Calculations with BLYP in the unnamed code, carried out for one candidate at a time, are used to find which of 12 crystals of three elements has a band gap of 2.7 eV within 0.2 eV. The table below lists the candidates together with their known mean atomic mass.

```
candidate                  mean atomic mass (u)
ZrHf3O8 (P-42m)                           62.89
Li9Bi2Sb (Immm)                           50.18
BaZrN2 (P4/nmm)                           64.14
Hf3SnO8 (P-43m)                           65.18
Zn3CdO4 (Pm)                              46.57
MgSiO3 (R-3)                              20.08
In3As2P (Imm2)                            87.55
Al2AsN (Cm)                               35.72
AlPO4 (I-4)                               20.33
Al3As2P (Imm2)                            43.63
GaPO4 (I-4)                               27.45
LiTaO3 (cubic perovskite)                 47.18
```

Among crystals of three elements, a higher mean atomic mass has in earlier results mostly gone together with a smaller band gap, and the selection follows this relation. In3As2P is taken first and gives 0.0 eV. The value lies below the target. The search therefore moves to ZrHf3O8, with a lower mean atomic mass of 62.89 u, and obtains 4.4 eV. Following a straight line through the two most recent results leads to a mean atomic mass near 72.42 u. The next candidate is therefore Hf3SnO8, at 65.18 u, giving 3.7 eV. The search ended without a match. The results so far and the rule that guided the search place the wanted crystal at a mean atomic mass between 65.18 u and 87.55 u, but none of the untried candidates lies in that range. The closest result was that of Hf3SnO8, at 3.7 eV.